Calculations (LDA, VASP) are used to find at which biaxial strain in the (001) plane the minimum direct gap of HfGeO4 (I4_1/a) equals 4.6 eV, to within 0.1 eV. Relaxation of the structures had been done with r2SCAN in advance. The available settings are limited to -1.2, 0, +1.2 and +2.4 %.

The search begins at 0 %, which gives 4.3 eV.

This is too low. The direction is not known from one run, so a second run is made at +1.2 %. It gives 4.1 eV.

A straight line through the last two runs reaches the target at about −1.8 %. The nearest available setting, −1.2 %, gives 4.6 eV.

This meets the target of 4.6 eV within the tolerance. No further runs were made.